A target density of states near the Fermi level among crystals that contain vanadium

Question: which of 9 crystals that contain vanadium has a density of states near the Fermi level of 0.32 states/eV per atom, within 0.01 states/eV per atom? The density of states near the Fermi level is calculated with PBEsol in VASP 6.6.1, one candidate at a time. Structures come from an earlier relaxation with PBE. The table gives the known mean atomic mass for every candidate.

<table>
<tr><th>candidate</th><th>mean atomic mass (u)</th></tr>
<tr><td>VGeO4 (Cmmm)</td><td>31</td></tr>
<tr><td>Zr2VRu3Si3 (Amm2)</td><td>69</td></tr>
<tr><td>VWSi2 (Pmc2_1)</td><td>73</td></tr>
<tr><td>Hf3VB4 (Pm)</td><td>79</td></tr>
<tr><td>V3Mn3Ga2N2 (P-4m2)</td><td>49</td></tr>
<tr><td>Zr3VB4 (Pm)</td><td>46</td></tr>
<tr><td>CaVO3 (cubic perovskite)</td><td>28</td></tr>
<tr><td>TaV2MoSe6 (R3)</td><td>85</td></tr>
<tr><td>V2O5 (I4/mmm)</td><td>26</td></tr>
</table>

For crystals that contain vanadium, earlier results suggest that the density of states near the Fermi level is mostly higher where the mean atomic mass is higher, so the choice follows the mean atomic mass.

The search starts with Zr2VRu3Si3, which gives 0.66 states/eV per atom. This is too high. The next candidate should have a lower mean atomic mass. V2O5, at 26 u, gives 0.32 states/eV per atom. This crystal is the one the search was looking for.